Tuning the density of SrCu2O2 (I4_1/amd) by biaxial strain in the (001) plane

The task is to find the biaxial strain in the (001) plane for which the density of SrCu2O2 (I4_1/amd) equals 5.782 g/cm³, allowing 0.010 g/cm³. Runs are done with PBEsol in VASP. The available settings are -1, 0, +1 and +2 %. No runs are possible between or beyond them.

First run at 0 %: 5.707 g/cm³. The result is too low, and stretching a crystal usually lowers its density. Moved to -1 % accordingly, which gives 5.782 g/cm³. That meets the target of 5.782 g/cm³ within tolerance. No further runs needed.